The question here is which share of B replaced by P gives YRu3B2 (P6/mmm) a lattice parameter c of 3.0523 Å, within 0.0030 Å. It is answered by a series of PBEsol calculations in VASP. Calculations are available only at the settings 0, 8.33, 16.67 and 25 %.

The search begins at 16.67 %, where the result is 3.0421 Å. This is too low. A single run does not show which way the setting should move, so a second run is made at 8.33 %. It gives 3.0202 Å.

The change went the wrong way. A calculation on the other side, at 25 %, yields 3.0525 Å. This meets the target of 3.0523 Å within the tolerance, and the search concludes after three runs. Between the runs, an interpolated estimate gives about 24.84 % as the setting for exactly 3.0523 Å.

For reference, the runs described above are given below in the order in which they were made.

| share replaced (%) | c (Å) |
|---|---|
| 16.67 | 3.0421 |
| 8.33 | 3.0202 |
| 25 | 3.0525 |